# Which strain along [001] under uniaxial stress gives KLaTi2O6 (Amm2) the right band gap

Here we're looking for the strain along [001] under uniaxial stress that gives KLaTi2O6 (Amm2) a band gap of 2.99 eV, within 0.01 eV. The calculations are done with mBJ in VASP 6.6.1. The geometries come from an earlier relaxation with PBE. Keep in mind that the choices are -2, -1, 0, +1 and +2 %. We can't do a run at any other setting.

Starting at -2 %, we get 2.86 eV. Here the first run already used the outermost setting and landed too low. With only one side left to try, we take 0 %, and the result is 3.02 eV. The results at -2 % and 0 % straddle the target, so we go to -1 %, between the two, and get 2.95 eV. So the search ends without a match. The settings -1 % and 0 % sit next to each other and bracket 2.99 eV, yet both miss the tolerance. The best we have is 0 % with 3.02 eV, and interpolating linearly puts the target at roughly -0.4 %.

Here is the whole sequence of runs, first to last.

\begin{tabular}{lr}
\hline
strain (\%) & band gap (eV) \\
\hline
-2 & 2.86 \\
0 & 3.02 \\
-1 & 2.95 \\
\hline
\end{tabular}